# Biaxial strain in the (100) plane as a control on the volume per atom of Li5VP2O9 (I4/mcm)

This section traces a search for the biaxial strain in the (100) plane at which the volume per atom of Li5VP2O9 (I4/mcm) equals 10.10 Å³, within 0.01 Å³, based on PBE calculations performed in VASP. No settings other than -0.5, 0, +0.5 and +1 % were considered in the runs.

We begin at +1 %, where the calculation yields 10.17 Å³. The current value is too high, and the physics offers a clear guide here: stretching a crystal usually gives it more volume. Following this, the search turns to 0 %, where the value is 10.03 Å³. A straight line through the last two runs reaches the target at about +0.50 %. The nearest available setting is +0.5 %, which gives 10.10 Å³. That result is close enough to the target, so no further runs are needed. In total the search took three runs.

The table below lists every run described above, in the order in which it was carried out.

| strain (%) | volume per atom (Å³) |
|---|---|
| 1 | 10.17 |
| 0 | 10.03 |
| 0.5 | 10.10 |